**Selection of a crystal with a prescribed ionisation energy from films that contain scandium**

Out of 9 films that contain scandium, the search looks for one with an ionisation energy of 2.0 eV ± 0.1 eV. Each candidate is calculated in turn with PBEsol in Quantum ESPRESSO. The crystal structures were relaxed beforehand with PBE. Values of band gap from earlier calculations are available for all candidates and are shown here.

```
candidate         crystal structure                    film  band gap (eV)
Y3Sc2InN6(010)                    –   7 Å, Y at the surface            0.7
La2YSc2InN6(010)                  –  7 Å, La at the surface            0.4
CaSc2CO2(100)                I4/mmm                   3.9 Å            0.6
ScInN2(11-20)                  R-3m                   9.9 Å            0.4
ScB2N3(110)                    C2/m                   7.6 Å            2.1
ScTaO4(001)                    P2/c                   7.7 Å            3.0
ScAlO3(001)                    C2/m                  19.2 Å            3.8
Sc2AlN3(010)                   Immm                   8.9 Å            0.6
ScAgS2(11-20)                   R3m                   7.5 Å            1.7
```

The search draws on a tendency seen in earlier results for films that contain scandium, where those with a larger band gap mostly also have a higher ionisation energy. ScAlO3(001) is taken first. Its ionisation energy comes out as 6.1 eV. The value is above the target. Next comes a crystal with a smaller band gap: CaSc2CO2(100), at 0.6 eV. Its result is 2.4 eV. To bring the result down, a crystal with a smaller band gap is chosen, namely La2YSc2InN6(010) at 0.4 eV, and it yields 2.1 eV. This value lies within the tolerance, which identifies the crystal sought. The search stops after three runs.